Here's a search through 11 crystals that contain tin for a maximum zone-centre phonon frequency without LO shift of 817.8 cm⁻¹ (tolerance 30.0 cm⁻¹). Each maximum zone-centre phonon frequency without LO shift is a PBEsol calculation in VASP, done one candidate at a time. Here is the bulk modulus for each candidate, taken from earlier calculations:

| candidate | bulk modulus (GPa) |
|---|---|
| GeSnTe2 (P4/mmm) | 51 |
| Al3Sn (P6_3/mmc) | 67 |
| Si3Sn (P-3m1) | 73 |
| Si5SnN8 (I-4) | 235 |
| Ti2SnBrN3 (P4/mmm) | 168 |
| Sn2Pb3Se3S2 (R3m) | 56 |
| NaSiSn (P4/nmm) | 33 |
| CoAuSn4 (P4/mmm) | 89 |
| SnPb2SeS2 (P-3m1) | 58 |
| Au2Sn (I4/mmm) | 110 |
| Si3SnC4 (Amm2) | 194 |

The earlier results for crystals that contain tin point to a trend: a higher bulk modulus mostly goes along with a higher maximum zone-centre phonon frequency without LO shift. That's what guides the choice here.

1. The first candidate is Al3Sn, and its maximum zone-centre phonon frequency without LO shift comes out at 239.8 cm⁻¹.
2. That's too low, so next is a crystal with a higher bulk modulus: Si3SnC4, at 194 GPa. It gives 833.8 cm⁻¹.

This crystal fits 817.8 cm⁻¹, which means the search is over after two runs.